The task is to find the biaxial strain in the (001) plane at which BaZr2PbO6 (Pmm2) has a strain normal to the plane of 3.17 %, to within 0.30 %, using calculations with LDA in VASP. The set of possible settings is fixed: runs can be made at -3, -1.5, +1.5 and +3 %, but not at any other value.

At -1.5 %, where we start, the calculation gives 1.35 %. Since the value is too low and a crystal that is stretched in a plane usually gets thinner across it, there is no need to test settings on the other side. The next run, at -3 %, produces 3.28 %. This lies within the tolerance of the target, so the search ends here. For an exact value of 3.17 %, interpolation between the runs gives a setting of about -2.91 %.